## Adjusting the pressure to reach a set density in TaInSe4 (P-6m2)

We sought the pressure at which the density of TaInSe4 (P-6m2) reaches 7.25 g/cm³ to within 0.02 g/cm³, using r2SCAN+D3(BJ) calculations in VASP. Runs are available at 0, 0.5, 1 and 2 GPa and at no other settings.

The first run was performed at 0 GPa and gave 7.14 g/cm³.
The current result was too low, and given that pressure raises the density, the appropriate next setting was 1 GPa. This run returned 7.35 g/cm³.
A straight line through the last two points reaches the target at about 0.52 GPa. The nearest available setting is 0.5 GPa, which gave 7.25 g/cm³.
With this value inside the tolerance, the search was concluded.